Calculations with GFN1-xTB in tblite are used to find at which biaxial strain in the (001) plane the volume per atom of GaAs (zinc blende) comes to 23.337 Å³, within 0.060 Å³. Runs could be performed at -4.5, -3, -1.5 and 0 % and at no other settings.

The search begins at 0 %, which gives 24.088 Å³. The value so far was too high. Since stretching a crystal usually gives it more volume, the next run moved to -1.5 %, which gave 23.725 Å³. On a straight line through the two latest results, the target falls at about -3.1 %, and the run at -3 %, the nearest available setting, gives 23.297 Å³. The result falls within the tolerance, which concluded the search.